### Matching a desired longitudinal speed of sound within crystals that contain cobalt

From a pool of 11 crystals that contain cobalt, one candidate at a time is calculated with PBEsol in the unnamed code, with the goal of finding a longitudinal speed of sound of 4.62 km/s to within 0.07 km/s.

Earlier calculations provide the volume per atom for every candidate, as summarised in the following table.

\begin{tabular}{lrr}
\hline
candidate & structure & volume per atom (Å³) \\
\hline
Al2CoRu & P4/mmm & 12.3 \\
AlIn2Fe3Co6 & Immm & 12.2 \\
Ta2CoNi & Pmmm & 13.7 \\
Co3W & Cu3Au type & 11.2 \\
SrCoGe2O6 & C2/c & 12.4 \\
Zr2CoAuSn2 & R3m & 20.3 \\
Ti2CoW & P4/mmm & 14.1 \\
LuCo4P2 & P4\_2/mnm & 11.8 \\
CoMo2 & I4/mcm & 13.6 \\
TaAlCoRh & P4mm & 13.4 \\
NbCo2Rh & P4/mmm & 12.5 \\
\hline
\end{tabular}

In the case of crystals that contain cobalt, earlier work shows that a larger volume per atom is largely associated with a lower longitudinal speed of sound, and the search is steered accordingly.

1. The search starts with TaAlCoRh, yielding 5.64 km/s.
2. With the value too high, a larger volume per atom is sought, and Ta2CoNi (13.7 Å³) is selected. It returns 4.65 km/s.

The result agrees with 4.62 km/s within the tolerance, so this crystal is the one sought.